Among 11 crystals that contain scandium, which has a volume per atom of 26.33 Å³, within 0.50 Å³? To find out, we calculated the volume per atom of one candidate at a time with PET-OMat-S in UPET.

Before the search, the mean atomic mass of each candidate was already available. It is listed below.

| candidate | structure | mean atomic mass (u) |
|---|---|---|
| Sc3Al2InN6 | Cm | 32.31 |
| ScCo3Rh3P4 | Pm | 59.49 |
| Sc2Ge2Te3S2 | Cm | 75.79 |
| Mg2ScSe3F | P-6m2 | 49.93 |
| ScInO3 | C2/m | 41.55 |
| Sc2Se3 | Immm | 65.37 |
| CaScTlN2 | R3m | 63.49 |
| ScAlGa2S6 | R3 | 40.37 |
| ScGa2InN4 | Pm | 44.41 |
| LuScGaAu | F-43m | 121.65 |
| ScTaSn2O6 | P4/mmm | 55.93 |

Among crystals that contain scandium, a higher mean atomic mass mostly goes with a larger volume per atom, according to earlier results. This guides which candidate to try next. The search begins with ScAlGa2S6. Its volume per atom is 19.20 Å³. The result falls short of the target, which points to a crystal with a higher mean atomic mass. For Sc2Ge2Te3S2, with 75.79 u, the value is 26.51 Å³. The search is complete: this is the crystal being looked for.